The aim is to find the biaxial strain in the (001) plane that brings the in-plane stress of CsMn2P2 (I4/mmm) to -1.5 GPa within 0.2 GPa, using LDA calculations performed in CP2K. The available runs are restricted to the settings -1.6, -0.8, +0.8 and +1.6 %.

The search starts at +0.8 %, where the result is 1.0 GPa. The last value was too high. Because more stretching needs more tensile stress, the search continued at -0.8 %, where the value is -1.1 GPa. The last change went the right way but fell short, so the next run is made further on, at -1.6 %. It gives -2.2 GPa. The results for -1.6 % and -0.8 % enclose the target of -1.5 GPa, but both miss it by more than the tolerance, and no other setting lies between them. The best available result is -1.1 GPa, for -0.8 %. A linear estimate puts the target at about -1.09 %.